## Choosing a crystal with a set maximum zone-centre phonon frequency without LO shift from a group of crystals that contain titanium

The question was which of 12 crystals that contain titanium would reach a maximum zone-centre phonon frequency without LO shift of 952.1 cm⁻¹, to within 20.0 cm⁻¹. To answer it, the maximum zone-centre phonon frequency without LO shift was calculated for one candidate after another with MACE-MPA-0, using MACE.

Earlier calculations had given the mean nearest-neighbour distance for each candidate, as shown in the following table.

```
candidate   structure  mean nearest-neighbour distance (Å)
TiGe2SnO6         R3m                                 1.96
Ti2CuPd          Pmm2                                 2.71
Ti4SiGe         P-6m2                                 2.61
Hf3TiB4          Cmmm                                 2.36
Ti2SiC           Pmm2                                 2.28
TiSiO4            I-4                                 1.66
NaLaTi2S6        Amm2                                 2.44
Zr2TiSnO8       I-42m                                 2.01
TiCoPt2Si4         Pm                                 2.39
LaTiPt2       Heusler                                 2.98
CaTi2SnO6        Amm2                                 1.96
BaHfTi2O6      P4/mmm                                 2.09
```

For crystals that contain titanium, earlier results had shown that a larger mean nearest-neighbour distance mostly went with a lower maximum zone-centre phonon frequency without LO shift. The next candidate was chosen with this in mind. The first candidate was NaLaTi2S6, with a calculated maximum zone-centre phonon frequency without LO shift of 371.4 cm⁻¹. The value was too low. The next candidate therefore had a smaller mean nearest-neighbour distance: TiSiO4, with 1.66 Å, which gave 963.5 cm⁻¹. This matched the target of 952.1 cm⁻¹, and the search was stopped.